Calculations with r2SCAN+D3(BJ)-ATM in the unnamed code are made for one candidate at a time, to find which of 8 crystals that contain bromine has an effective hole mass of 1.201 mₑ within 0.030 mₑ.

The table below lists the band gap of the candidates as known from earlier calculations.

| candidate | band gap (eV) |
|---|---|
| Ti3Br5ClF6 (C2) | 0.86 |
| C5Br4 (P2_1/c) | 2.09 |
| Cd2Bi2BrClO4 (Pm) | 3.29 |
| TiPBr (P3m1) | 1.42 |
| CuH12C4Br2N20 (P4nc) | 1.25 |
| Ti3Br4Cl2F6 (C2/m) | 0.96 |
| K2BrClO6 (R3m) | 4.78 |
| KBrO3 (R3m) | 4.12 |

It is known from earlier results for crystals that contain bromine that the effective hole mass is mostly larger when the band gap is larger. The search is directed accordingly. KBrO3 is calculated first and yields 1.389 mₑ. This is too high, so a crystal with a smaller band gap is taken next: C5Br4, with 2.09 eV. It gives 1.824 mₑ. Against the rule of thumb, the result for C5Br4 lies further from the target, so other factors besides the band gap must play a role. The search continues. As the value is too high, Ti3Br5ClF6 is calculated next, its band gap being smaller at 0.86 eV. The result is 1.212 mₑ. The target is met by this crystal, so no further candidates are examined.